Which of 12 films with (001) faces that contain germanium has a surface energy of 1.52 J/m², within 0.05 J/m²? We calculate the surface energy one candidate at a time with PBE in VASP 6.6.1. Earlier calculations provide the following mean nearest-neighbour distances for the candidates.

| candidate | crystal structure | film | mean nearest-neighbour distance (Å) |
|---|---|---|---|
| Ta3Si5Ge(001) | C2 | 19.9 Å | 2.573 |
| CrMoSiGe(001) | P2_1 | 4.8 Å | 2.437 |
| NiPd2IrGe2(001) | P-4m2 | 12.9 Å | 2.499 |
| TiGe2O6(001) | C2 | 5.9 Å | 1.715 |
| Co2SiGe(001) | P2_1 | 4.5 Å | 2.292 |
| TiTa2Si4Ge2(001) | C222 | 20.1 Å | 2.595 |
| Ru2SiGe(001) | P2_1 | 9.7 Å | 2.412 |
| Al4GeO8(001) | C2/m | 22.8 Å | 1.805 |
| SiGeO4(001) | P2/c | 9.3 Å | 1.727 |
| GeO2(001) | Pa-3 | 7.1 Å | 1.840 |
| Ta3Si4Ge2(001) | C2 | 6.7 Å | 2.606 |
| GeSnO4(001) | I4_1/a | 10.9 Å | 1.876 |

Among films with (001) faces that contain germanium, a larger mean nearest-neighbour distance has mostly gone with a higher surface energy in earlier results. We use this to pick candidates.

Ta3Si4Ge2(001) comes first, and its surface energy is 1.98 J/m². The result is above the target. Next is Co2SiGe(001), with a smaller mean nearest-neighbour distance of 2.292 Å, giving 1.76 J/m². Fitting a straight line to the last two results gives a mean nearest-neighbour distance near 1.949 Å. Running GeSnO4(001), at 1.876 Å, yields 0.43 J/m². The search closes here with no crystal found. Based on the results and the search rule, the wanted crystal should have a mean nearest-neighbour distance between 1.876 Å and 2.292 Å. No remaining candidate lies there, and the nearest value came from Co2SiGe(001), with 1.76 J/m².